**Selecting from crystals that contain zirconium by band gap**

Using G0W0@PBE in ABINIT 10.8.3, we calculate the band gap of 10 crystals that contain zirconium one after the other until one reaches 1.6 eV within 0.1 eV. We take the crystal structures from relaxations carried out beforehand with PBE+D3(BJ).

The table below gives the known mean atomic mass of each candidate.

```
candidate	structure	mean atomic mass (u)
Zr2Se3S	P3m1	75.24
ZrPCl	P3m1	52.55
ZrSnSeS3	P3m1	64.18
ZrHfSe3S	P3m1	89.78
ZrPtS4	P2/m	69.09
ZrSnSe4	P-3m1	87.64
ZrO2	CdI2 type	41.07
ZrSnSe4	P3m1	87.64
ZrHfSe2S2	Pm	81.96
ZrSnSe3S	P3m1	79.82
```

The choice of the next candidate follows a trend seen in earlier results for crystals that contain zirconium: a higher mean atomic mass mostly comes with a smaller band gap.

We begin with Zr2Se3S, which gives 0.7 eV. Since the result falls short of the target, the next candidate has a lower mean atomic mass. We take ZrSnSeS3 (64.18 u) and find 1.0 eV. From a linear estimate through the last two points, the target requires a mean atomic mass near 42.06 u. The nearest remaining candidate is ZrO2, at 41.07 u, which gives 5.6 eV. This result is too high, so we turn to a crystal with a higher mean atomic mass: ZrPCl, whose mean atomic mass is 52.55 u. It gives 2.3 eV. After four runs, the search ends without a match. The results so far, together with the rule that guides the search, place the wanted crystal at a mean atomic mass between 52.55 u and 64.18 u, but none of the untried candidates falls in that range. The closest result belongs to ZrSnSeS3, at 1.0 eV.